At what biaxial strain in its plane does the density of states near the Fermi level of HfNbS4 (single layer) reach 0.445 states/eV per atom, to within 0.007 states/eV per atom? Calculations with PBE in GPAW 26.7.0 answer the question. Any answer has to come from a short list, since runs are available at -2, -1, 0, +1 and +2 % and nowhere in between.

We begin at 0 %, which yields 0.410 states/eV per atom. Too low, then. Since one result says nothing about the direction of change, a further run follows at -1 %, producing 0.378 states/eV per atom. A linear estimate from the last two runs points to roughly +1.1 %, so the next run is at +1 %, the nearest available, giving 0.448 states/eV per atom. That lies within the tolerance, and no further runs are needed.